Using PBE+D3(BJ) in GPAW, we calculate the ionisation energy of 9 sheets that contain antimony one at a time until one reaches 4.75 eV, within 0.07 eV. For each candidate, the table below lists the band gap obtained in earlier calculations.

```json
[
  {"candidate": "Sb2Te3", "form": "parallel, Te over Te", "band gap (eV)": 0.6},
  {"candidate": "BiSbTe3", "form": "parallel, Te over Te", "band gap (eV)": 0.6},
  {"candidate": "SbAsI6", "form": "single layer", "band gap (eV)": 2.1},
  {"candidate": "SbBr3", "form": "2 layers", "band gap (eV)": 2.4},
  {"candidate": "SbAsTe2Se", "form": "single layer", "band gap (eV)": 0.7},
  {"candidate": "BiSbTeSe2", "form": "parallel, Se over Se", "band gap (eV)": 0.7},
  {"candidate": "BiSbBr6", "form": "single layer", "band gap (eV)": 2.6},
  {"candidate": "Bi2Sb4Te6Se3", "form": "single layer", "band gap (eV)": 0.8},
  {"candidate": "SrSbSe3", "form": "single layer", "band gap (eV)": 1.4}
]
```

Earlier results give a useful pointer here: among sheets that contain antimony, those with a larger band gap tend, in most cases, to have a higher ionisation energy as well.

Starting with SrSbSe3, we obtain an ionisation energy of 6.01 eV.

This is too high, so a crystal with a smaller band gap is chosen next: Sb2Te3, with a band gap of 0.6 eV. It gives 4.71 eV.

The search thus ends with this crystal, which matches the target of 4.75 eV within the tolerance. In total it took two runs.